Our question: which of 13 films that contain arsenic has an electron affinity of 3.79 eV, within 0.03 eV? We calculate the electron affinity for one candidate at a time, with PBEsol in GPAW 26.7.0.

Before we start, here is the band gap of each candidate, taken from earlier calculations.

| candidate | crystal structure | film | band gap (eV) |
|---|---|---|---|
| Al2InAs3(100) | I-4m2 | 8.2 Å | 0.97 |
| Al4AsP3(010) | Cm | 5.9 Å | 0.29 |
| LiInAsCl(11-20) | R3m | 8.4 Å | 1.57 |
| Al3BiAs2(100) | I-4m2 | 8.3 Å | 0.39 |
| Al3AsN2(11-20) | P3m1 | 6.5 Å | 0.48 |
| GaInAs2(11-20) | P3m1 | 6.2 Å | 0.83 |
| Tl3AsSe3(11-20) | R3m | 14.7 Å | 0.81 |
| AlInSbAs(11-20) | P3m1 | 4.3 Å | 1.66 |
| Al4GaAs5(100) | Imm2 | 8.0 Å | 1.08 |
| Cu2AsBr(11-20) | P3m1 | 7.1 Å | 0.26 |
| Ga3SbAsP(11-20) | P3m1 | 8.1 Å | 0.86 |
| Al2Ga3Sb3As2(010) | Cm | 4.2 Å | 1.37 |
| BiAsTeO2(101) | – | 8 Å, As at the surface | 0.74 |

Here a rule from films that contain arsenic helps. As the band gap goes up, the electron affinity mostly goes down in these crystals. We choose accordingly. We start with Al3AsN2(11-20). The result is 4.07 eV. Since the value exceeds the target, the next candidate should have a larger band gap. This is Tl3AsSe3(11-20), at 0.81 eV, which yields 3.83 eV. A linear estimate from the last two results points to a band gap near 0.87 eV. The closest remaining candidate is Ga3SbAsP(11-20), with 0.86 eV. Its result is 3.95 eV. With Ga3SbAsP(11-20), we got further from the target, not closer. The rule of thumb failed here. Other factors matter besides the band gap. The search continues. Since the value exceeds the target, the next candidate should have a larger band gap. This is Al2InAs3(100), at 0.97 eV, which yields 4.20 eV. Against expectation, Al2InAs3(100) moved us away from the target. The band gap does not settle everything. We continue the search. Since the value exceeds the target, the next candidate should have a larger band gap. This is Al2Ga3Sb3As2(010), at 1.37 eV, which yields 3.77 eV. This crystal is the one we were looking for.